This search concerns PbSnS2 (Amm2): which number of layers gives a band gap of 0.3 eV, within 0.1 eV? Each run is an r2SCAN+rVV10 calculation in the unnamed code. The settings available for the runs are 1, 2, 3 and 5 layers, and no others.

First setting: 1 layer. Result: 1.7 eV. The value from the first run, made at the extreme setting, is too high. With only one direction left, we take 3 layers next. The result is 0.3 eV. That is within the tolerance, and the search ends after two runs.